Adjusting strain along [010] under uniaxial stress to reach a chosen minimum direct gap in Sr2HfTiO6 (Amm2)

Goal: a minimum direct gap of 2.86 eV (tolerance 0.01 eV) for Sr2HfTiO6 (Amm2), by adjusting the strain along [010] under uniaxial stress. Method: PBEsol in VASP. Only the settings -4.5, -3, -1.5 and 0 % are open to me for calculations.

I started at 0 % and obtained 2.96 eV. I started at the end of the available range and got a value that was too high. That leaves only the settings on one side, and I continued with −1.5 %, which gave 2.86 eV. The result lies within the tolerance of the target, so no further runs are needed.